## A crystal with a given band gap among films that contain indium

Which of 14 films that contain indium has a band gap of 0.346 eV, within 0.060 eV? The band gap is calculated one candidate at a time with PBEsol in VASP. The table below lists the mean nearest-neighbour distance of each candidate from earlier calculations.

```
candidate	crystal structure	film	mean nearest-neighbour distance (Å)
MgIn2(010)	C2/m	8.7 Å	3.1700
AlIn2Sb2As(010)	Imm2	19.9 Å	2.6221
LaInRh2Sb(100)	I4mm	4.4 Å	2.5808
LuIn3(111)	Cu3Au type	7.8 Å	3.1415
In2AgAsSe2(100)	I-4m2	8.5 Å	2.5793
AlIn2SbAs2(11-20)	P3m1	8.6 Å	2.5728
InAs(110)	zinc blende	4.4 Å	2.5871
CuInS2(110)	I-42d	9.7 Å	2.2919
In3As2N(11-20)	P3m1	6.0 Å	2.3749
LuInCu2(110)	Heusler	6.8 Å	2.7344
In2SbAs(010)	Cm	11.4 Å	2.7868
AlGaIn3P5(11-20)	R3m	4.0 Å	2.3743
AlIn2P2N(11-20)	P3m1	7.7 Å	2.2320
InAgSe2(11-20)	P3m1	6.4 Å	2.5458
```

The choice is guided by earlier results for films that contain indium. In these, the band gap is mostly smaller where the mean nearest-neighbour distance is larger.

The search begins with CuInS2(110). The calculated band gap is 0.665 eV.

Too high. Next is In3As2N(11-20), whose mean nearest-neighbour distance is larger at 2.3749 Å. The result is 0.367 eV.

That is within the tolerance, so this crystal is the one sought. The search took two runs.